**Crystals of space group P31m screened by volume per atom**

Among 11 crystals of space group P31m, a crystal with a volume per atom of 34.7 Å³, within 0.8 Å³, was sought. Candidates were calculated one after another with PET-OMat-S in UPET.

For all candidates, the mean atomic mass had been known in advance:

| candidate | mean atomic mass (u) |
|---|---|
| Al3GaB2Sb6 | 75.24 |
| Al5GaP6 | 32.54 |
| Li3Sc2AlAs3I3 | 61.93 |
| Zn6Te3SeS2 | 76.51 |
| AlIn2B3N6 | 31.09 |
| Nb5Mn5Si6 | 56.73 |
| Cd6Te5Se | 115.95 |
| MgZn2Cd3O6 | 49.02 |
| Al5GaP2N4 | 26.88 |
| Mg3Zn2CdTe6 | 90.14 |
| ZnHg8Te6S3 | 140.66 |

Earlier results for crystals of space group P31m had shown that those with a higher mean atomic mass mostly had a larger volume per atom. This guided the choice of candidates.

The search started with Li3Sc2AlAs3I3, for which the result was 25.0 Å³.

This was too low, so a crystal with a higher mean atomic mass came next: Mg3Zn2CdTe6, with 90.14 u. It gave 33.1 Å³.

A result that low called for a higher mean atomic mass. The next candidate, Cd6Te5Se, with a mean atomic mass of 115.95 u, gave 35.2 Å³.

The result matched the target of 34.7 Å³ within the tolerance, so this crystal was the one sought.